Which of 13 crystals of space group Imma reaches a mean nearest-neighbour distance of 2.782 Å, within 0.040 Å? r2SCAN calculations in VASP test one candidate at a time.

Each candidate's mean atomic mass is known beforehand and listed below.

| candidate | mean atomic mass (u) |
|---|---|
| AlCo2O4 | 30 |
| GeSn3Se4 | 93 |
| LaZn2 | 90 |
| PbTiO3 | 61 |
| ZrTaW | 152 |
| ZrNbN2 | 53 |
| ZnAlInO4 | 39 |
| HfSnS4 | 71 |
| KPbBi | 152 |
| TiCrCuS4 | 42 |
| AuPd | 152 |
| VIr2W | 155 |
| ZrSeS | 67 |

Among crystals of space group Imma, those whose mean atomic mass is higher have mostly shown a larger mean nearest-neighbour distance in earlier results. The search uses this as a guide.

ZrTaW comes first. Its mean nearest-neighbour distance is 2.864 Å.

This is too high. The next candidate should have a lower mean atomic mass. LaZn2, at 90 u, gives 2.794 Å.

This crystal is the one the search was looking for.